### Search among crystals that contain silver for a crystal with a set Young's modulus

The question addressed is which of 10 crystals that contain silver has a Young's modulus of 43.85 GPa, within 3.00 GPa. The Young's modulus is calculated one candidate at a time with PBEsol in Quantum ESPRESSO. Values of formation energy from earlier calculations are given below for each candidate.

```
candidate              formation energy (eV/atom)
CsAg2I3 (Cmcm)                             −0.830
SrAg2Si2 (I4/mmm)                          −0.358
NbAg3S4 (P-43m)                            −0.482
NaAg2 (cubic Laves)                        −0.054
LiAgTe (half-Heusler)                      −0.529
Mg3CdAg4 (Im-3m)                           −0.216
K3AgCl4 (Pm-3m)                            −1.542
Sc4Cu3Ag (Im-3m)                           −0.264
MgZnAg2 (Heusler)                          −0.171
Y2TlAg (Heusler)                           −0.421
```

For crystals that contain silver, it is known from earlier results that a higher formation energy mostly goes with a higher Young's modulus. Candidates are chosen with this in mind. A first calculation was made for Y2TlAg, giving 76.76 GPa. The last result lies above the target, which points to a crystal with a lower formation energy. CsAg2I3, at −0.830 eV/atom, produces 14.07 GPa. The linear estimate based on the last two results is a formation energy of about −0.636 eV/atom. Since LiAgTe, with −0.529 eV/atom, comes nearest among the remaining candidates, it was chosen, and 41.92 GPa was found. This crystal is therefore taken to be the one sought, and the search is concluded after three runs.